Question: which of 8 crystals that contain niobium has a density of 9.3 g/cm³, within 0.2 g/cm³? Density was calculated one candidate at a time with HSE06 in the unnamed code. Mean atomic mass is available for all candidates beforehand:

| candidate | mean atomic mass (u) |
|---|---|
| NbV2Si6 (C222) | 40 |
| Nb2AlN (P6_3/mmc) | 57 |
| Nb2V2Si4As3P (I4mm) | 55 |
| NbAl5Ni2 (I4/mmm) | 43 |
| TaNbGa2O8 (P2) | 45 |
| LuNbO4 (I4_1/a) | 55 |
| NbRhIr2 (P4/mmm) | 145 |
| NbMo2 (cubic Laves) | 95 |

Previous results for crystals that contain niobium say that a higher mean atomic mass mostly means a higher density, at least within this group. The search relies on that. I started with NbV2Si6. Result: 5.1 g/cm³. Too low, so next a crystal with a higher mean atomic mass: Nb2AlN (57 u), which gives 6.9 g/cm³. Below target, so the next candidate has a higher mean atomic mass: NbMo2 at 95 u. It gives 9.3 g/cm³. This crystal meets the target within the tolerance. Total: three runs.